The target is a formation energy of -1.2611 eV/atom, with a tolerance of 0.1000 eV/atom, and the candidates are 11 crystals of space group Cm. Their formation energy is calculated individually with MACE-MPA-0 in MACE. Values of the mean nearest-neighbour distance are available for every candidate from prior calculations. They are given in the table.

```
candidate	mean nearest-neighbour distance (Å)
Mg2Zn2CdO5	2.01
ScGaO3	1.94
SiO2	1.62
Ge2Bi2Se5	2.68
Si2Ge4Sn3C	2.36
MgBeO2	1.75
Zn4Se3S	2.43
Zn3CuO4	1.99
ScTa2InO8	1.97
AlInB4N6	1.64
Y2ScGaN4	2.18
```

In earlier results for crystals of space group Cm, the mean nearest-neighbour distance and the formation energy mostly rise together, a larger mean nearest-neighbour distance corresponding to a higher formation energy. This trend directs the search.

1. Ge2Bi2Se5 is calculated first and gives -0.2821 eV/atom.
2. The result exceeds the target. The next candidate is therefore Si2Ge4Sn3C, whose mean nearest-neighbour distance is smaller at 2.36 Å. Its result is 0.2644 eV/atom.
3. The result for Si2Ge4Sn3C moved away from the target, contrary to the rule of thumb, so the mean nearest-neighbour distance alone does not determine the outcome. The search continues. Being above the target, the result points to a crystal with a smaller mean nearest-neighbour distance. For ScGaO3, with 1.94 Å, the calculation gives -2.7722 eV/atom.
4. A straight line through the two latest results reaches the target at a mean nearest-neighbour distance near 2.15 Å. With 2.18 Å, Y2ScGaN4 is the nearest remaining candidate and gives -1.2692 eV/atom.

With this result the search among the crystals is complete, after four runs.